Among 11 crystals that contain magnesium, which one reaches an effective electron mass of 0.37 mₑ within 0.01 mₑ? r2SCAN calculations in VASP 6.6.1 test one candidate at a time. Relaxation of the crystal structures was done first, with PBE. The table gives the minimum direct gap of the candidates, known from earlier calculations.

| candidate | structure | minimum direct gap (eV) |
|---|---|---|
| Mg3Zn3Cd2O8 | P3m1 | 1.1 |
| Mg4ZrSiO8 | C2/m | 3.8 |
| MgZn4S5 | R3m | 2.7 |
| Mg3ZnSe2S2 | I4/mmm | 1.7 |
| Mg4Al6SO12 | I-43m | 4.6 |
| Mg2Cd2SeS3 | Cmmm | 0.5 |
| Mg4ZnO5 | I4/mmm | 4.1 |
| Mg3Cd3SeS5 | P3m1 | 2.1 |
| Mg2Te3C2O3 | C2 | 1.5 |
| MgCdSeS | P3m1 | 1.7 |
| MgZn2CdO4 | P3m1 | 0.8 |

Earlier results for crystals that contain magnesium show that those with a larger minimum direct gap mostly have a larger effective electron mass. This guides the choice among the candidates.

Starting with MgZn4S5, the result is 0.21 mₑ. Since the value lies below the target, Mg4Al6SO12 is chosen next for its larger minimum direct gap of 4.6 eV. It yields 0.40 mₑ. Drawing a straight line through the last two results gives a minimum direct gap of about 4.3 eV. Mg4ZnO5, with 4.1 eV, lies nearest and yields 0.37 mₑ. This is the crystal that was looked for, and the search stops here.